Which strain along [111] under uniaxial stress gives ZnSe (zinc blende) a mean nearest-neighbour distance of 2.4422 Å? A deviation of up to 0.0009 Å is accepted. The mean nearest-neighbour distance is calculated with PBEsol in GPAW 26.7.0. The available settings are -2, -1, 0, +1 and +2 %. No others can be computed.

The first run, at 0 %, gives 2.4381 Å. The value so far is too low. Since stretching a crystal usually moves its atoms apart, the next setting is +1 %. It gives 2.4403 Å. A linear estimate from the last two points gives about +1.9 %. We run the closest available setting, +2 %, and get 2.4426 Å. This meets the target, 2.4422 Å, within the tolerance. The search took three runs.

The following table gathers the runs above in the order made.

| strain (%) | mean nearest-neighbour distance (Å) |
|---|---|
| 0 | 2.4381 |
| 1 | 2.4403 |
| 2 | 2.4426 |